The goal is a volume per atom of 16.72 Å³, within 0.20 Å³, among 10 crystals that contain zirconium. We calculate candidates one by one with PBE in GPAW. We start from the mean atomic mass, already known for all candidates:

```
candidate	structure	mean atomic mass (u)
ZrHf2TiO8	C222	52.0
ZrNiPtSi2	I-4m2	80.2
ZrS	P4/nmm	61.6
ZrMoTe8	P422	120.8
MgZrN2	R-3m	35.9
Ba2ZrVO6	P4/mmm	51.3
Zr2InNi2	P4/mbm	82.9
ZrRuC	P-62m	68.1
ZrTiMn2O6	R3	34.5
ZrTiGe2O8	P2	34.4
```

Earlier results for crystals that contain zirconium suggest a rule of thumb. If the mean atomic mass is higher, the volume per atom is mostly larger as well, and this steers the search.

We begin with ZrRuC and obtain a volume per atom of 12.68 Å³.

Since the value is too low, we try Zr2InNi2, which has a higher mean atomic mass (82.9 u). It gives 17.35 Å³.

Fitting a straight line to the last two results gives about 80.9 u for the mean atomic mass. The closest candidate left is ZrNiPtSi2 (80.2 u), which yields 15.10 Å³.

No untried candidate lies in the range the search now points to. The results and the search rule call for a mean atomic mass between 80.2 u and 82.9 u. The closest we get is 17.35 Å³, for Zr2InNi2, so the search ends without a match.